# The lattice parameter a of SiO2 (P6_222) as a function of the pressure

The question here is at which pressure the lattice parameter a of SiO2 (P6_222) comes to 5.03 Å, to within 0.01 Å. Calculations with PET-MAD-S 1.6 in UPET are used to find it. The settings open to us are limited to 0, 2.5, 5 and 10 GPa, so only these can be considered.

The first run, at 5 GPa, gives 4.99 Å.

We know that pressure usually shortens the lattice parameters. With the current value too low, this points to 2.5 GPa as the next setting, and the run there gives 5.03 Å. The result is within the tolerance of the target value, so no further runs are needed. In total the search took two runs.